Using r2SCAN+SOC in the unnamed plane-wave code, I looked for the biaxial strain in the (0001) plane that brings the in-plane stress of CrMo3N4 (P-6m2) to −6.102 GPa, to within 1.000 GPa. Keep in mind that we can run it at -1.6, -0.8, +0.8 and +1.6 %, and at no other setting.

The first setting tried was +0.8 %, and it gave 5.462 GPa.

The value so far is too high. Since more stretching needs more tensile stress, the next setting belongs on the side that corrects this, so I tried −0.8 %, which gives −6.018 GPa.

This result is close enough to −6.102 GPa, so no further runs are needed. The search took two runs in total.